A search over the biaxial strain in the (001) plane for a given mean nearest-neighbour distance of Zn4Te3S (P-43m)

The exercise asked at which biaxial strain in the (001) plane the mean nearest-neighbour distance of Zn4Te3S (P-43m) reached 2.471 Å, within 0.001 Å. Calculations with PBEsol in VASP were used to answer it. Calculations were limited to the settings -2.4, -1.6, -0.8 and 0 %.

The first run, at -1.6 %, gave 2.459 Å. Given a value that was too low, and given that stretching a crystal usually moves its atoms apart, the search moved to 0 %. The calculation returned 2.471 Å. The run at 0 % gave 2.471 Å, which was within the tolerance, so the search ended there.